The target was an elastic constant C13 of 79.61 GPa, within 4.00 GPa, among 13 crystals that contain nickel. Each candidate was calculated separately with PET-OMat-S in UPET. The volume per atom of each candidate was known from earlier calculations and is listed in the table below.

```
candidate           volume per atom (Å³)
SrNiGe3 (I4mm)                      19.5
LaAl3Ni (I4mm)                      19.3
Ni2BiAs (P-6m2)                     17.1
NiPtSn2 (P-3m1)                     19.1
MnFe2Ni3 (P4/mmm)                   11.3
Ni2Pd (P6_3/mmc)                    12.7
Co8NiMo (P3m1)                      11.4
NiCu4 (R-3m)                        11.5
Fe2Co3Ni2 (I4mm)                    11.1
NiPtGe (P3m1)                       14.6
GdNi2Si3 (P6/mmm)                   14.3
NiRuGe2 (P4/mmm)                    13.5
MnFe4Ni3Pt2 (P4mm)                  12.4
```

For crystals that contain nickel, earlier results showed that the elastic constant C13 was mostly lower where the volume per atom was larger. The search made use of this. First, MnFe2Ni3 was calculated, giving 145.93 GPa. A result that high called for a larger volume per atom. The next candidate, Ni2BiAs, with a volume per atom of 17.1 Å³, gave 92.70 GPa. A linear estimate through the last two results suggested a volume per atom near 18.5 Å³. The nearest remaining candidate, NiPtSn2 at 19.1 Å³, yielded 82.23 GPa. This crystal met the tolerance, and the search stopped after three runs.